## Adjustment of pressure to reach a chosen density for Al2GaInO6 (R3)

For Al2GaInO6 (R3), the pressure is sought at which the density comes to 5.728 g/cm³, with a tolerance of 0.010 g/cm³. Each run uses MACE-MPA-0 as implemented in MACE 0.3.16. The available runs are restricted to the settings 0, 2.5, 5 and 7.5 GPa.

The first run, at 5 GPa, gives 5.662 g/cm³. The last value was too low. Because pressure raises the density, the search continued at 7.5 GPa, where the value is 5.725 g/cm³. The value is within the tolerance of the target, so the search stops here, after two runs in total.